At which thickness of a film with (11-20) faces does the ionisation energy of MgSiN2 (P3m1) come to 5.667 eV, within 0.020 eV? This is answered with calculations in GPAW 26.7.0, using HSE06@PBE. Before these calculations, the structures were relaxed with another method. That method was PBE. The available settings are limited to 4.7, 6.2, 7.8 and 9.3 Å.

The first run is at 6.2 Å. It gives 5.915 eV.

The value so far is too high. The direction of change is not yet known. A run at 4.7 Å is made to find it. It gives 6.048 eV.

The value moved away from the target. We therefore try 7.8 Å, in the opposite direction. This gives 5.743 eV.

The last step went the right way but not far enough. The next run is at 9.3 Å, further on. It gives 5.658 eV.

That meets the target of 5.667 eV. No further runs are needed.